## Screening crystals of three elements for a target transverse speed of sound

Goal: one of 10 crystals of three elements with a transverse speed of sound of 1.99 km/s, within 0.04 km/s. Candidates are calculated singly with MACE-MPA-0 in MACE.

For each candidate, the mean nearest-neighbour distance from earlier calculations is:

| candidate | structure | mean nearest-neighbour distance (Å) |
|---|---|---|
| Nb5SiC6 | P31m | 2.042 |
| CaZn4Cu | Cmmm | 2.665 |
| TaVO4 | P-42_1m | 1.984 |
| TaNb3O8 | Pmmm | 2.023 |
| YZnNi4 | Cmmm | 2.506 |
| Zn2CuO3 | I-4m2 | 1.994 |
| HfNbO4 | Cmmm | 2.086 |
| LaIn2Sn | P4/mmm | 3.337 |
| NaInO | P4/mmm | 2.262 |
| HfCoBi | half-Heusler | 2.685 |

The choice follows what earlier results show for crystals of three elements, namely that the transverse speed of sound tends to fall as the mean nearest-neighbour distance rises. I start with YZnNi4, which gives 2.86 km/s. Above the target. A crystal with a larger mean nearest-neighbour distance comes next, LaIn2Sn with 3.337 Å, giving 1.96 km/s. With this crystal the search is complete after two runs.